Here the search runs over 10 crystals that contain tin. The aim is a density of 10.280 g/cm³, within 0.300 g/cm³, and each candidate is calculated separately with LDA in VASP. The mean atomic mass is already known for all candidates. It is listed in the following table.

```
candidate         mean atomic mass (u)
Sn2CO (R-3m)                      66.4
Ge3Sn (P3m1)                      84.1
SiGe2Sn (P-4m2)                   73.0
SiSnTe2S2 (Pm)                    77.7
IrSn (P6/mmm)                    155.5
Sn3C (P3m1)                       92.0
SnN (rock salt)                   66.4
Cu3Au3Sn2 (Amm2)                 127.4
SnSiO4 (P321)                     35.1
CuSnO2 (P4mm)                     53.6
```

The choice is guided by what earlier results show for crystals that contain tin: a higher mean atomic mass usually comes with a higher density.

The search starts with SiSnTe2S2. Its density is 5.427 g/cm³.

To bring the value up, we move to a higher mean atomic mass and take Cu3Au3Sn2, at 127.4 u. The calculation gives 13.084 g/cm³.

The result lies above the target. We therefore turn to a crystal with a lower mean atomic mass, namely Sn3C (92.0 u), and obtain 6.717 g/cm³.

After three runs, the search stops here with nothing found. Read together with the rule that guided the choice of candidates, the results place the mean atomic mass of the wanted crystal between 92.0 u and 127.4 u. No candidate that remains untried has a mean atomic mass in that interval, and the nearest value obtained was 13.084 g/cm³, for Cu3Au3Sn2.